The target is a density of 8.85 g/cm³ for CoNiCu (Cm), within 0.01 g/cm³, and the setting to be found is the strain along [010] under uniaxial stress. All runs use EAM in LAMMPS. Runs are possible at -3, -2, -1 and 0 % and at no other setting.

We start at -3 %, which gives 8.96 g/cm³. The value so far is too high. Since stretching a crystal usually lowers its density, the next run moves to -1 %, which gives 8.88 g/cm³. A straight line through the last two runs reaches the target at about -0.2 %. The nearest available setting is 0 %, which gives 8.85 g/cm³. That result is close enough to 8.85 g/cm³, and the search stops.